The question is which of 9 films with (110) faces has an electron affinity of 4.053 eV, within 0.100 eV. We calculate the electron affinity one candidate at a time with HSE06@PBE in GPAW 26.7.0. Before these calculations, the structures were relaxed with a different method, PBE.

Here is the band gap of each candidate, taken from earlier calculations:

| candidate | crystal structure | film | band gap (eV) |
|---|---|---|---|
| Cs2HgO2(110) | I4/mmm | 6.4 Å | 3.5 |
| RbKCl2(110) | P4/mmm | 19.7 Å | 6.0 |
| CsI(110) | CsCl type | 6.6 Å | 4.3 |
| MgGeP2(110) | I-42d | 4.1 Å | 2.1 |
| CaHF(110) | half-Heusler | 9.7 Å | 4.9 |
| LaOF(110) | half-Heusler | 8.2 Å | 5.3 |
| NaS2(110) | I-42d | 3.4 Å | 3.4 |
| Y2Si2O7(110) | C2/m | 5.4 Å | 5.4 |
| Cd2SeS(110) | – | 9 Å, S at the surface | 2.1 |

Within films with (110) faces, the electron affinity is mostly smaller when the band gap is larger, based on earlier results. We lean on that here.

1. First up is Y2Si2O7(110), with an electron affinity of 2.066 eV.
2. Too low. Next is NaS2(110), whose band gap is smaller at 3.4 eV, and it gives 2.512 eV.
3. We fell short, so the next pick has a smaller band gap. That is MgGeP2(110), with 2.1 eV, giving 4.031 eV.

This is the crystal we were looking for, so the search stops after three runs.